Using PBE in the unnamed plane-wave code, we search for the biaxial strain in the (100) plane that gives Hf2TiCrN4 (P2/m) a density of 9.94 g/cm³, within 0.01 g/cm³. The settings available for the runs were 0, +0.5, +1 and +1.5 %, and no others.

We start at 0 %, which gives 10.12 g/cm³. The value so far is too high. Since stretching a crystal usually lowers its density, the next setting should lie on the side that corrects this, so we try +0.5 %, which gives 10.06 g/cm³. Going by a straight line through the last two runs, the target lies at about +1.50 %. So the next run is at +1.5 %, the nearest possible setting, which gives 9.94 g/cm³. With this result inside the tolerance, we can stop the search.